Product of resistivity and mean free path across crystals of two elements: progress toward a match

Which of 11 crystals of two elements has a product of resistivity and mean free path of 11.3 ×10⁻¹⁶ Ω m², within 0.9 ×10⁻¹⁶ Ω m²? To answer this, we calculated the product of resistivity and mean free path of the candidates one at a time, with WC in SIESTA. Previous calculations provide the Fermi velocity for all candidates, which are summarised in the table that follows.

| candidate | mean Fermi velocity (×10⁵ m/s) |
|---|---|
| InSe (rock salt) | 8.4 |
| MgTl (CsCl type) | 13.0 |
| SrSi2 (CdI2 type) | 6.3 |
| CuPt (WC type) | 7.7 |
| MgAu (CsCl type) | 13.3 |
| CaSi2 (CdI2 type) | 6.6 |
| LuMg (CsCl type) | 3.5 |
| LiPt (WC type) | 8.7 |
| SrTl (CsCl type) | 7.8 |
| InTe (rock salt) | 10.0 |
| MgAg (CsCl type) | 12.9 |

Earlier results for crystals of two elements show that those with a higher Fermi velocity mostly have a smaller product of resistivity and mean free path, and this was used to guide the choice of candidates.

1. The first candidate was SrTl, whose product of resistivity and mean free path came out as 13.9 ×10⁻¹⁶ Ω m².
2. The result was too high. We therefore chose a candidate with a higher Fermi velocity, LiPt with 8.7 ×10⁵ m/s, and obtained 9.7 ×10⁻¹⁶ Ω m².
3. Following a straight line through the previous two results, we looked for a Fermi velocity near 8.4 ×10⁵ m/s. The best match left was InSe, with 8.4 ×10⁵ m/s, and it gave 10.8 ×10⁻¹⁶ Ω m².

With this result the sought crystal had been found, and no further candidates were examined.